## Selecting from crystals that contain aluminium a crystal with a required density

Out of 10 crystals that contain aluminium, I looked for one with a density of 3.76 g/cm³, within 0.10 g/cm³. Each candidate was calculated in turn using PBEsol+D3(BJ) in VASP. The table below gives the mean atomic mass of every candidate, which was known beforehand.

```
candidate,mean atomic mass (u)
AlAs (zinc blende),51.0
AlSb (zinc blende),74.4
LiAlSe2 (R3m),48.0
AlGa2As3 (Imm2),65.2
NaAlH4 (I4_1/a),9.0
AlP (zinc blende),29.0
Al4As3P (Amm2),45.5
GaAlSb2 (Pmn2_1),85.1
AlIn3As4 (P-43m),83.9
Al2In2BiAs3 (Pm),89.7
```

Earlier results for crystals that contain aluminium show that those with a higher mean atomic mass mostly have a higher density, and this was used to guide the choice of candidates. First, AlGa2As3 was calculated, and the result is 4.89 g/cm³. Since the result is too high, I moved to Al4As3P, whose mean atomic mass is lower at 45.5 u, and this gives 3.48 g/cm³. Based on a straight line through the last two results, the mean atomic mass needed is about 49.4 u. The closest remaining candidate is LiAlSe2 (48.0 u), giving 3.65 g/cm³. The result falls short of the target, so AlAs was chosen for its higher mean atomic mass (51.0 u). It gives 3.79 g/cm³. This is within the tolerance, so this crystal is the one that was being looked for.